Using r2SCAN in the unnamed plane-wave code, we look for the pressure that brings the density of TiAlMoC (P-3m1) to 5.824 g/cm³, within 0.009 g/cm³. Runs are available at 0, 2, 4 and 6 GPa and at no other setting, so the answer must be one of these.

We begin at 0 GPa, which gives 5.628 g/cm³. So far the result is too low. We know that pressure raises the density. This points us to 2 GPa, and the run there gives 5.694 g/cm³. A straight line through the last two runs reaches the target at about 5.9 GPa. The nearest available setting is 6 GPa, which gives 5.818 g/cm³. This result meets the target within the tolerance, and the search ends.